# Finding one of the crystals that contain thorium with the wanted effective electron mass

We set out to find which of 10 crystals that contain thorium has an effective electron mass of 1.0 mₑ, within 0.1 mₑ, calculating the effective electron mass with PBEsol in VASP for one candidate at a time. The table below lists the band gap of the candidates, taken from calculations carried out earlier.

```
candidate  structure  band gap (eV)
ThHfSi2O8      I-4m2          4.687
ThTi2O6         C2/c          3.206
ThZr2O6         C2/m          4.373
ThCdSe3         Cmcm          0.798
Th2PIO2         P4mm          0.337
Th2TeN2       I4/mmm          1.501
ThO2        fluorite          4.427
ThPbBr6        P-31c          3.052
Th4Se3SO4       I4mm          0.666
Th4SeS3O4       I4mm          0.823
```

Since earlier work on crystals that contain thorium found that a larger band gap usually accompanies a larger effective electron mass, the candidates were chosen with this in mind.

1. For Th4Se3SO4, the first candidate, the effective electron mass turned out to be 0.4 mₑ.
2. Since the value lay below the target, the next candidate was Th2TeN2, which has a larger band gap of 1.501 eV, and its calculation returned 0.5 mₑ.
3. That was lower than wanted, so the search continued with ThPbBr6, which has a larger band gap at 3.052 eV. Its result was 1.0 mₑ.

That matches the target of 1.0 mₑ, and the search was complete.